### A crystal with a chosen work function among films that contain lithium

Task: among 9 films that contain lithium, find one with a work function of 4.394 eV, within 0.070 eV. Method: PBEsol. Program: Quantum ESPRESSO. One candidate per run.

For each candidate, earlier calculations provide the mean nearest-neighbour distance. These values are listed below.

```
candidate         crystal structure                    film  mean nearest-neighbour distance (Å)
LiNiSeS(11-20)                 P3m1                   3.5 Å                               2.2686
Li4Mg(100)                     C2/m                   6.8 Å                               2.8835
LiAuSn2(10-10)                P-3m1                  11.3 Å                               2.6668
CaLi2(100)                   I4/mmm                  17.1 Å                               3.1499
LiPd(110)                 CsCl type                   4.2 Å                               2.6142
LiAu3(111)               Cu3Au type                   9.2 Å                               2.7950
Li2Cd3Au5(11-20)                  –  8 Å, Li at the surface                               2.7746
Li2MgTl(110)                Heusler                   9.4 Å                               2.9443
SrLi4N2(110)               I4_1/amd                   6.7 Å                               1.9747
```

Earlier data on films that contain lithium: mean nearest-neighbour distance and work function mostly move in opposite directions. So a larger mean nearest-neighbour distance points to a smaller work function. This guides the selection.

Li2MgTl(110) is calculated first. The work function is 3.554 eV. The result is too low. Next is a crystal with a smaller mean nearest-neighbour distance: LiPd(110), with 2.6142 Å. It gives 3.933 eV. A straight line through the last two results puts the target at a mean nearest-neighbour distance of about 2.2127 Å. Of the candidates left, LiNiSeS(11-20) comes nearest with 2.2686 Å, and it gives 5.372 eV. Result: no match found. The target was 4.394 eV. The search rule and the completed runs place the expected mean nearest-neighbour distance between 2.2686 Å and 2.6142 Å. None of the remaining candidates falls in that interval. Closest value: 3.933 eV, for LiPd(110).